### A target linear thermal expansion coefficient at 300 K among crystals of two elements

We search 10 crystals of two elements for a linear thermal expansion coefficient at 300 K of 16.43 ×10⁻⁶/K within 0.40 ×10⁻⁶/K, calculating each candidate separately with PBE in VASP. Earlier calculations give the Debye temperature of each candidate, listed below.

| candidate | structure | elastic Debye temperature (K) |
|---|---|---|
| HfC | rock salt | 541.5 |
| PtIr | P4/mmm | 326.6 |
| PdS | P4_2/mmc | 236.3 |
| SiGe7 | P-43m | 353.6 |
| SrSe | rock salt | 259.6 |
| SrTe | rock salt | 203.7 |
| SrS | rock salt | 327.6 |
| CaTe | rock salt | 244.1 |
| SiC | zinc blende | 1147.7 |
| SrO | rock salt | 428.0 |

In earlier results, crystals of two elements whose Debye temperature is higher mostly show a linear thermal expansion coefficient at 300 K that is smaller. The choice of candidates relies on this.

For SiGe7, the first candidate, the calculation yields 6.69 ×10⁻⁶/K. Too low, so we choose SrTe, whose Debye temperature is lower at 203.7 K. Its result is 16.56 ×10⁻⁶/K. The result falls within the tolerance of the target, so this crystal is the one sought, found after two runs.